YCuO2 (P6_3/mmc): density controlled by biaxial strain in the (0001) plane

The density of YCuO2 (P6_3/mmc) is to be brought to 5.115 g/cm³, within 0.007 g/cm³, by varying the biaxial strain in the (0001) plane. Each run is an r2SCAN+rVV10 calculation in the unnamed plane-wave code. Only the settings -1, -0.5, 0, +0.5 and +1 % are available for runs.

At 0 % the first run gives 5.047 g/cm³. The result so far is too low. As stretching a crystal usually lowers its density, the search moves to -1 %, which yields 5.115 g/cm³. This lies within the tolerance of the target, so no further run is needed. Total: two runs.